### Determination of the share of Br replaced by H at which KBr (rock salt) attains a target volume per atom

Calculations with PBEsol in Quantum ESPRESSO were used to establish the share of Br replaced by H at which KBr (rock salt) attained a volume per atom of 31.7 Å³, with a tolerance of 0.5 Å³. The grid of settings comprised 0, 25, 50, 75 and 100 % only.

The initial setting was 75 %, giving 27.4 Å³. The value was too low. To establish which way to proceed, a second run was carried out at 25 %, with the result 33.0 Å³.

Because the target fell between the results for 25 % and 75 %, the search continued at 50 %, which lies between them. The result was 30.7 Å³. The search ended without a suitable setting. The results for the neighbouring settings 25 % and 50 % bracketed the target of 31.7 Å³, yet both lay outside the tolerance. Of the two, 50 % came closest, giving 30.7 Å³, and a straight line between them reached the target at roughly 39 %.